### TiCdAsP (R3m): finding the right biaxial strain in the (0001) plane for a target maximum zone-centre phonon frequency without LO shift

Looking for the biaxial strain in the (0001) plane that puts the maximum zone-centre phonon frequency without LO shift of TiCdAsP (R3m) at 432.3 cm⁻¹ to within 0.8 cm⁻¹, using PBEsol calculations in VASP. The available settings are limited to -2, -1, 0, +1 and +2 %, and the answer must be sought among these.

At +1 % the first run comes out at 424.2 cm⁻¹.
That falls short, but one run isn't enough to pick a direction. At -1 % we get 432.2 cm⁻¹.
That matches 432.3 cm⁻¹ within the tolerance. Search finished.